**Determination of the biaxial strain in the (001) plane at which TiCu (P4/nmm) attains a prescribed minimum optical phonon frequency**

It is asked at which biaxial strain in the (001) plane the minimum optical phonon frequency of TiCu (P4/nmm) reaches 195.40 cm⁻¹, within 0.50 cm⁻¹. The question is answered by calculations with LDA in VASP. The settings open to calculation are restricted to -4.5, -3, -1.5 and 0 %.

A first calculation is made at 0 %, giving 187.72 cm⁻¹. The first run was made at the outermost setting available, and the value it gave lies below the target. Only settings on one side therefore remain, and the next run is made at -3 %, which gives 198.27 cm⁻¹. From a straight line through the two most recent results, the target is expected at about -2.2 %. At -1.5 %, the closest setting available, 195.54 cm⁻¹ is obtained. With this result the target of 195.40 cm⁻¹ is reached within the tolerance, and the search is ended.